I wanted to find the strain along [0001] under uniaxial stress at which Ga2In2AsP3 (R3m) has a density of 4.643 g/cm³, give or take 0.004 g/cm³, and used r2SCAN in VASP 6.6.1 to get there. For this I'm restricted to runs at 0, +1, +2 and +3 %.

First I tried 0 %. That gives 4.724 g/cm³. At this point the value is too high. Since stretching a crystal usually lowers its density, I moved to +1 %, which gave 4.697 g/cm³. A straight line through the last two runs reaches the target at about +3.0 %. The nearest setting I can use is +3 %, which gives 4.642 g/cm³. That meets the target within the tolerance, after three runs.